How I found the share of In replaced by Ga for a chosen band gap in InP (zinc blende)

I searched for the share of In replaced by Ga at which the band gap of InP (zinc blende) comes to 1.99 eV, with a tolerance of 0.04 eV, running G0W0@PBE in VASP 6.6.1. I took the crystal structures from an earlier relaxation with PBEsol and did not relax them again. I can only run the calculations at 0, 25, 50 and 100 %, so the answer has to come from one of those settings.

At 0 % the first calculation gives 1.10 eV. A run at one limit of the range gave a value that is too low. The search can only move inward from there. Next comes 50 %, with a result of 1.61 eV. Fitting a straight line to the last two points puts the target near 87 %, so I ran the closest available setting, 100 %, and got 1.99 eV. That meets the target within the tolerance, after three runs.